**Exercise: screening crystals that contain cadmium by formation energy**

Which of 13 crystals that contain cadmium has a formation energy of -1.32 eV/atom, within 0.05 eV/atom? The formation energy is calculated with r2SCAN in GPAW 26.7.0, one candidate at a time. For each candidate, the mean atomic mass is known in advance. It is listed here.

| candidate | structure | mean atomic mass (u) |
|---|---|---|
| Mg3Zn2CdTe6 | Cm | 90.1 |
| Zn2CdHg2S5 | Imm2 | 80.5 |
| Cd4Hg2Se5S | P3m1 | 106.5 |
| ZnAlCdAgS4 | I-4 | 55.1 |
| CdSnPb | Fmmm | 146.1 |
| Zn3CdSeS3 | R3m | 60.5 |
| Ti3Cd2O8 | R-3m | 38.2 |
| Mg3Zn2CdS6 | Pm | 42.4 |
| CdAuSn | P6_3/mmc | 142.7 |
| MnCdTe2 | Cm | 105.6 |
| CdAu2GeTe4 | I-42m | 136.2 |
| CdAu2SnS4 | I-42m | 94.2 |
| Cd2SeS | P6_3mc | 84.0 |

We can be guided by a trend seen before in crystals that contain cadmium: those with a higher mean atomic mass mostly have a higher formation energy.

1. Our first choice is CdSnPb, which gives 0.12 eV/atom.
2. This is too high, so we turn to a crystal with a lower mean atomic mass: Zn3CdSeS3, with 60.5 u. It gives -0.90 eV/atom.
3. Too high. We therefore choose Ti3Cd2O8, whose mean atomic mass is lower (38.2 u), and find -2.58 eV/atom.
4. A straight line through the last two results puts the target at a mean atomic mass of about 54.9 u. Of the remaining crystals, ZnAlCdAgS4 comes nearest (55.1 u), and it gives -0.92 eV/atom.
5. Drawing a straight line through the last two points, we expect the target near a mean atomic mass of 51.0 u. The closest remaining candidate is Mg3Zn2CdS6, at 42.4 u, which yields -1.29 eV/atom.

Since this crystal meets the target, the search is finished after five runs.